# Locating the pressure at which Ba2TaBiO6 (R-3) attains a target minimum direct gap

At which pressure does Ba2TaBiO6 (R-3) attain a minimum direct gap of 2.09 eV (tolerance 0.02 eV)? This is addressed with PBEsol calculations performed in the unnamed code. Calculations are available only at the following settings: 0, 5, 10, 15 and 20 GPa.

The search starts at 15 GPa, giving 2.16 eV. Too high. To determine the trend, a second run is made at 5 GPa, yielding 2.38 eV. A straight line through the last two runs reaches the target at about 18.2 GPa. The nearest available setting, 20 GPa, gives 2.05 eV. No setting meets the tolerance. The target of 2.09 eV lies between the results for 15 GPa and 20 GPa, which are neighbouring settings, but neither result is close enough. The closest is 20 GPa, at 2.05 eV. Linear interpolation between the two places the target at about 18.2 GPa.